Matching a target maximum zone-centre phonon frequency without LO shift within crystals of space group P-6m2

Which of these 17 crystals of space group P-6m2 has a maximum zone-centre phonon frequency without LO shift of 209.9 cm⁻¹, within 8.0 cm⁻¹? I calculate the maximum zone-centre phonon frequency without LO shift one candidate at a time, with rVV10 in the unnamed plane-wave code. Earlier calculations give the volume per atom of each candidate:

```
candidate	volume per atom (Å³)
ZnSnTe2	37.44
WMoTe4	26.60
ScPbPCl2	34.22
CdSnS2	31.22
TiMo3Se8	21.66
ReSnS4	20.82
InTe	37.09
NbSbS4	21.82
Ga2TeSe	28.52
NbVS4	19.10
PtMoTe4	27.01
TaTeS	23.53
NbWTe4	27.37
VSbS4	20.87
MnBN2	12.66
TaMoTe4	27.40
GaInSeS	26.47
```

Previous results for crystals of space group P-6m2 link volume per atom and maximum zone-centre phonon frequency without LO shift. Those with a larger volume per atom mostly have a lower maximum zone-centre phonon frequency without LO shift, and I choose on that basis.

1. I begin with Ga2TeSe and get a maximum zone-centre phonon frequency without LO shift of 274.8 cm⁻¹.
2. Too high. Moving to a larger volume per atom, the next choice is CdSnS2 (31.22 Å³), which yields 288.5 cm⁻¹.
3. CdSnS2 went the wrong way, contrary to the rule of thumb. The volume per atom does not decide everything. The search goes on. To bring the value down, a crystal with a larger volume per atom is taken: ScPbPCl2, at 34.22 Å³. Its result is 392.6 cm⁻¹.
4. The result for ScPbPCl2 moved away from the target, against the rule of thumb. So the volume per atom is not all that counts. I continue. Since the value is too high, a larger volume per atom is needed. ZnSnTe2 has 37.44 Å³ and gives 205.0 cm⁻¹.

That matches 209.9 cm⁻¹, so the search ends here.